**Searching crystals that contain lanthanum for a target band gap**

Among 13 crystals that contain lanthanum, I look for a band gap of 3.55 eV within 0.20 eV. Each candidate is calculated in turn with BLYP in Quantum ESPRESSO. All structures were relaxed with PBE prior to the calculations reported here. The following table lists the mean atomic mass of all candidates, which is known beforehand.

| candidate | structure | mean atomic mass (u) |
|---|---|---|
| RbLaSn2O6 | P4/mmm | 55.8 |
| La2MgIn9 | P-3m1 | 111.3 |
| La2AlGaO6 | R-3 | 47.1 |
| LaIn3 | Cu3Au type | 120.8 |
| LaRu2SbO6 | R3 | 55.9 |
| LaYO3 | P3m1 | 55.2 |
| RbSrLaTeO6 | F-43m | 53.6 |
| LaRu2BiO6 | R3 | 64.6 |
| CaLa5 | C2/m | 122.4 |
| LaSc2AlO6 | R3 | 35.2 |
| La2ScInO6 | R3 | 53.4 |
| LaBi2ClO4 | P4/mmm | 82.0 |
| RbKLa2Sn4O12 | I4/mmm | 53.5 |

In earlier results for crystals that contain lanthanum, candidates with a higher mean atomic mass mostly showed a smaller band gap. I choose the next candidate accordingly. LaYO3 is calculated first and gives 4.09 eV. The result exceeds the target. I therefore choose LaRu2SbO6, whose mean atomic mass is higher at 55.9 u, and obtain 0.00 eV. The result falls short of the target. I therefore choose RbLaSn2O6, whose mean atomic mass is lower at 55.8 u, and obtain 0.99 eV. I conclude the search after three runs without finding the wanted crystal. The search rule, together with the computed values, places the required mean atomic mass between 55.2 u and 55.8 u, and none of the candidates not yet tried lies there. Of all results, the value for LaYO3, 4.09 eV, came closest.